### Search over pressure for the change in volume per atom of VGaS4 (Cmmm)

Target: a change in volume per atom of -2.717 % for VGaS4 (Cmmm), to within 0.300 %. Variable: pressure. Calculations: PBEsol, GPAW 26.7.0. Calculations are available only at 2.5, 5, 7.5 and 10 GPa.

At 5 GPa, the calculation yields -4.962 %. The result lies below the target. To find out which way the value moves, a run at 7.5 GPa is made, giving -6.920 %.

The straight line through the previous two results meets the target at roughly 2.1 GPa, so the next run is at 2.5 GPa, the closest setting available. It gives -2.712 %. The deviation from the target -2.717 % is within the tolerance, so the search stops here.